**Target band gap for TiO2 (I4_1/amd) and the biaxial strain in the (001) plane that gets there**

This search looks for the biaxial strain in the (001) plane giving TiO2 (I4_1/amd) a band gap of 2.354 eV, with a tolerance of 0.010 eV. Each run is an r2SCAN calculation in the unnamed plane-wave code. The set-up allows 0, +1, +2 and +3 % only, so any answer has to come from one of these.

The first run, at 0 %, gives 2.528 eV. As the opening run used the end-most setting and the result was too high, the search can only go one way from here. +2 % gave 2.349 eV. That is within the tolerance of the target, so the search stops here after two runs. For the record, interpolation gives about +1.94 % as the setting for exactly 2.354 eV.